The question for Co3Ni2Si10 (Immm) is which biaxial strain in the (001) plane puts its in-plane stress at −4.0 GPa, allowing 0.7 GPa either way. We find out with r2SCAN calculations in VASP 6.6.1. The settings available for the runs were -2, -1, +1 and +2 %, and no others.

Our first run is at −2 %, and it comes out at −8.0 GPa. The value so far is too low. Since more stretching needs more tensile stress, the next setting should lie on the side that corrects this, so we try +1 %, which gives 3.4 GPa.

A linear estimate from the last two runs puts the target near −0.9 %, so we run at −1 %, the closest setting available, and get −3.7 GPa. The result is within the tolerance, so the search is complete after three runs in total.